Calculations with PBEsol in VASP serve to find the biaxial strain in the (0001) plane that brings the volume per atom of GaAlSb2 (R3m) to 29.0 Å³, to within 0.1 Å³. Calculations are available only at -1, 0, +1 and +2 %, so the answer must be chosen from these settings.

At +1 %, the starting point, the result is 29.4 Å³. Because stretching a crystal usually gives it more volume, a value that is too high calls for a move to -1 %. That setting gives 28.5 Å³.

A linear estimate from the last two results puts the target at about +0.1 %, so the run is made at 0 %, the closest setting available, and gives 29.0 Å³. The target of 29.0 Å³ is thereby reached within the tolerance, after three runs in total.